The goal is a shear modulus of 25.34 GPa, within 3.00 GPa. There are 15 crystals of space group C2/m to choose from, and each is calculated with MACE-MPA-0+D3(BJ) in MACE only when needed.

Before starting, look at the formation energy of the candidates, which earlier calculations provide:

```json
[
  {"candidate": "LiBiCl4", "formation energy (eV/atom)": -1.46},
  {"candidate": "LiBiBr4", "formation energy (eV/atom)": -1.29},
  {"candidate": "Ce3ZrO8", "formation energy (eV/atom)": -3.64},
  {"candidate": "TaPb2BiO6", "formation energy (eV/atom)": -1.95},
  {"candidate": "HfSn3S8", "formation energy (eV/atom)": -0.82},
  {"candidate": "LiBiI4", "formation energy (eV/atom)": -1.05},
  {"candidate": "Bi4Te4SeS", "formation energy (eV/atom)": -0.34},
  {"candidate": "ZrZnO3", "formation energy (eV/atom)": -2.69},
  {"candidate": "Sc3GaIn2N6", "formation energy (eV/atom)": -0.99},
  {"candidate": "GaIn3Cu4O8", "formation energy (eV/atom)": -1.31},
  {"candidate": "Mg4ZrTiO8", "formation energy (eV/atom)": -3.11},
  {"candidate": "Zr2Hf3S10", "formation energy (eV/atom)": -1.68},
  {"candidate": "BiSbTeSe2", "formation energy (eV/atom)": -0.29},
  {"candidate": "YGaO3", "formation energy (eV/atom)": -2.93},
  {"candidate": "GeSn2Se6", "formation energy (eV/atom)": -0.33}
]
```

To pick the next candidate, we use a trend seen in earlier results for crystals of space group C2/m: a higher formation energy mostly comes with a lower shear modulus. The search begins with YGaO3, whose shear modulus is 52.11 GPa. Too high. A higher formation energy is needed, so TaPb2BiO6 (−1.95 eV/atom) is next, giving 38.42 GPa. Drawing a straight line through the last two results gives a formation energy of about −1.01 eV/atom. The closest remaining candidate is Sc3GaIn2N6, at −0.99 eV/atom, which gives 119.78 GPa. Against the rule of thumb, Sc3GaIn2N6 takes the result further from the target. Clearly formation energy is not the only factor, and the search continues. With the value above the target, BiSbTeSe2 is chosen for its higher formation energy of −0.29 eV/atom. It yields 15.86 GPa. The last two results, joined by a straight line, point to a formation energy of about −0.35 eV/atom. Of those left, Bi4Te4SeS with −0.34 eV/atom is nearest. It yields 18.73 GPa. The result is too low, so the search moves to a lower formation energy. For HfSn3S8, with −0.82 eV/atom, the value is 25.61 GPa. Since the result lies within the tolerance, the search is over and this crystal is the one sought.